Which strain along [001] under uniaxial stress gives HfC (rock salt) a basal-plane product of resistivity and mean free path of 27.48 ×10⁻¹⁶ Ω m², within 0.04 ×10⁻¹⁶ Ω m²? This is found by calculation, with PBEsol in the unnamed plane-wave code. Runs are possible only at -3, -1.5, +1.5 and +3 %.

Starting at +3 %, the value comes out at 27.78 ×10⁻¹⁶ Ω m². Since the first run sat at the edge of the available settings and its value was too high, the remaining settings all lie on one side. Of these, -1.5 % is tried next and gives 27.46 ×10⁻¹⁶ Ω m². That is within the tolerance, so the search ends here. By interpolation, the setting for exactly 27.48 ×10⁻¹⁶ Ω m² is about -1.22 %.